Search over share of Pb replaced by Sn for a target bulk modulus in PbO (P4/nmm)

Using the unnamed code with PBE+D3(BJ), we locate the share of Pb replaced by Sn at which PbO (P4/nmm) reaches a bulk modulus of 40.29 GPa to within 0.20 GPa. The available settings are limited to 0, 25, 50, 75 and 100 %.

The first run, at 50 %, gives 38.15 GPa. The value falls short of the target. To find the direction, we run a second calculation at 25 %, which gives 32.92 GPa. The last step went the wrong way, so we move to 75 %, on the other side. This gives 39.61 GPa. Since the previous step falls short, we proceed in the same direction to 100 %, which yields 40.75 GPa. The target of 40.29 GPa falls between the results of the adjacent settings 75 % and 100 %. Both miss the tolerance, so the search finds no suitable setting. The best of the two is 100 %, which gives 40.75 GPa, and a straight line between the results meets the target at about 90 %.